## Crystals that contain tungsten screened for formation energy

The target is a formation energy of −0.8063 eV/atom, within 0.0900 eV/atom. The candidates are 11 crystals that contain tungsten. They are calculated one after the other with PBEsol in VASP 6.6.1.

Below are the candidates with their mean nearest-neighbour distance, taken from earlier calculations.

```
candidate  structure  mean nearest-neighbour distance (Å)
Ta2W2CN3        Fmm2                                 2.19
Ti2WMoSi4       Pmm2                                 2.60
AgW        CsCl type                                 2.75
ZrW2N3        Cmc2_1                                 2.17
Cd3WN4        Pmn2_1                                 2.01
Hf2TiWO8        C222                                 2.00
CsW2O6         Fd-3m                                 2.08
WGe4PbO8        P2/m                                 1.86
WMoO6           P2_1                                 1.79
W3Mo2N5           Cm                                 2.16
CoPtW2          Pmm2                                 2.67
```

For crystals that contain tungsten, mean nearest-neighbour distance and formation energy mostly rise together in earlier results. A larger mean nearest-neighbour distance thus points to a higher formation energy. This rule is limited to crystals that contain tungsten.

First comes CsW2O6. The calculated formation energy is −2.2385 eV/atom. The value falls short. A larger mean nearest-neighbour distance should help, so Ti2WMoSi4 (2.60 Å) is next. It gives −0.4204 eV/atom. The result is above the target, so we pick a crystal with a smaller mean nearest-neighbour distance. This is Ta2W2CN3, with 2.19 Å. It yields −0.8307 eV/atom. Its result lies within the tolerance of the target value, −0.8063 eV/atom. This crystal is the one sought.